One at a time, 15 crystals that contain titanium are calculated with revTPSS in VASP until one shows a mean nearest-neighbour distance of 1.965 Å, within 0.030 Å. Each candidate's mean atomic mass is known beforehand and appears in the table below.

| candidate | mean atomic mass (u) |
|---|---|
| TiO2 (I4_1/amd) | 26.62 |
| ZrTi2N3 (I4/mmm) | 38.16 |
| HfTiCN (R3m) | 63.09 |
| TiC (P6_3mc) | 29.94 |
| ZrTi3O8 (Immm) | 30.23 |
| TiCo2 (cubic Laves) | 55.24 |
| Ti3In (Cu3Au type) | 64.61 |
| LaTiO3 (cubic perovskite) | 46.95 |
| ZrTiSiGe (Pmmm) | 59.95 |
| Ti2Ta3C5 (C2/m) | 69.86 |
| HfTiCN (P3m1) | 63.09 |
| TiPbSeO2 (Pmm2) | 73.21 |
| Ti2TaSi4Ge2 (C222) | 59.36 |
| TiN (rock salt) | 30.94 |
| TiAl3 (Cu3Au type) | 32.20 |

Since earlier results for crystals that contain titanium show a higher mean atomic mass mostly going with a larger mean nearest-neighbour distance, the candidates are chosen accordingly.

The first candidate is HfTiCN (R3m), and its mean nearest-neighbour distance comes out as 2.199 Å. That is too high, so a crystal with a lower mean atomic mass comes next: LaTiO3, whose mean atomic mass is 46.95 u. It gives 2.133 Å. Next, because the value is too high, comes TiAl3, whose mean atomic mass of 32.20 u is lower. Its result is 2.793 Å. The result for TiAl3 went the wrong way, which shows that the mean atomic mass is not the only thing that counts. The search continues from here. Since the result is too high, the next candidate has a lower mean atomic mass. This is TiO2, at 26.62 u, and it gives 1.952 Å. Since this is within the tolerance of the target value, this crystal is the one that was looked for, found after four runs.